This section describes a search among 11 crystals that contain indium for a transverse speed of sound of 3.87 km/s (tolerance 0.10 km/s). Candidates were calculated sequentially with PBEsol in VASP.

Known values of mean atomic mass for the candidates are collected in the table below.

| candidate | structure | mean atomic mass (u) |
|---|---|---|
| Al2In2SbAsP2 | Pm | 68 |
| AlInAs2 | P3m1 | 73 |
| Sc5InN6 | P-3m1 | 35 |
| Ce3InO | Pm-3m | 110 |
| Al2GaInO6 | P-3m1 | 33 |
| In2CuAsTe2 | I-4m2 | 104 |
| InAgAu | half-Heusler | 140 |
| AlGaInN3 | Imm2 | 42 |
| Al3GaInP5 | R3m | 42 |
| InSb | Cmcm | 118 |
| ScInPd2 | Heusler | 93 |

For crystals that contain indium, earlier calculations indicate that the transverse speed of sound is mostly lower where the mean atomic mass is higher. This relation informed the order in which candidates were examined. Starting with ScInPd2, the calculated transverse speed of sound is 2.16 km/s. The result is under the target, so we moved to AlGaInN3, a crystal with a lower mean atomic mass (42 u). Its value is 3.86 km/s. This crystal meets the requirement, and no further candidates were examined.